**Finding the share of Sn replaced by Zr that gives Si2GeSn3N8 (Pm) a chosen band gap**

For Si2GeSn3N8 (Pm) I look for the share of Sn replaced by Zr at which the band gap comes to 1.237 eV, within 0.030 eV, using PBE calculations in ABINIT. For this question I work with the settings 0, 33.3, 66.7 and 100 % only, because those are the ones at which a run can be done.

The first run, at 100 %, gives 1.812 eV. My first run used a setting at one end of the range, and the value came out too high. That leaves settings on one side only, so I try 33.3 % next, which gives 1.314 eV.

The last step went the right way but not far enough, so I go on to 0 %. This gives 1.242 eV. This is close enough to the target of 1.237 eV, and the search ends after three runs.

Here I summarise all of the runs above, keeping the order in which I made them.

| share replaced (%) | band gap (eV) |
|---|---|
| 100 | 1.812 |
| 33.3 | 1.314 |
| 0 | 1.242 |